This section looks for an isotopically pure lattice thermal conductivity at 300 K of 6 W/(m K), within 1 W/(m K), among 10 crystals of space group P-43m. We compute the isotopically pure lattice thermal conductivity at 300 K of each candidate separately, with PET-OMAD-S in UPET. The mean atomic mass of each candidate is already known. The table lists it.

<table>
<tr><th>candidate</th><th>mean atomic mass (u)</th></tr>
<tr><td>Cd4Te3S</td><td>108.06</td></tr>
<tr><td>ScB3N4</td><td>16.68</td></tr>
<tr><td>Cd4TeS3</td><td>84.18</td></tr>
<tr><td>AlB3As4</td><td>44.89</td></tr>
<tr><td>Mg3BeSe4</td><td>49.73</td></tr>
<tr><td>In4As3P</td><td>89.38</td></tr>
<tr><td>ZnBe3Se4</td><td>51.04</td></tr>
<tr><td>Zn3HgTe4</td><td>113.39</td></tr>
<tr><td>Zn3CdS4</td><td>54.60</td></tr>
<tr><td>Zn4Se3O</td><td>64.30</td></tr>
</table>

The choice follows a trend seen in earlier results for crystals of space group P-43m. Those with a higher mean atomic mass mostly have a lower isotopically pure lattice thermal conductivity at 300 K. The search begins with ZnBe3Se4, which gives an isotopically pure lattice thermal conductivity at 300 K of 33 W/(m K). This lies above the target. We therefore try Cd4TeS3, whose mean atomic mass is higher, at 84.18 u. Its result is 6 W/(m K). This meets the target of 6 W/(m K), so the search ends here.